Screening crystals with the fcc structure for a chosen value of the elastic constant C11

Calculations with PBEsol in the unnamed plane-wave code are used, one candidate at a time, to find which of 11 crystals with the fcc structure has an elastic constant C11 of 195 GPa to within 20 GPa. Listed in the following table is the mean nearest-neighbour distance of each candidate, as obtained in earlier calculations.

| candidate | mean nearest-neighbour distance (Å) |
|---|---|
| Zr | 3.16 |
| Ca | 3.86 |
| Pt | 2.77 |
| Ni | 2.45 |
| Au | 2.89 |
| Ir | 2.71 |
| Mn | 2.45 |
| Sr | 4.19 |
| K | 4.65 |
| Ti | 2.87 |
| La | 3.61 |

Earlier results for crystals with the fcc structure show that those with a larger mean nearest-neighbour distance mostly have a lower elastic constant C11. This guides the choice among the candidates.

1. Starting with Ca, the calculation gives 23 GPa.
2. To bring the value up, the next candidate is Au, whose mean nearest-neighbour distance is smaller at 2.89 Å. The result is 192 GPa.

With this result inside the tolerance, the search among crystals ends after two runs.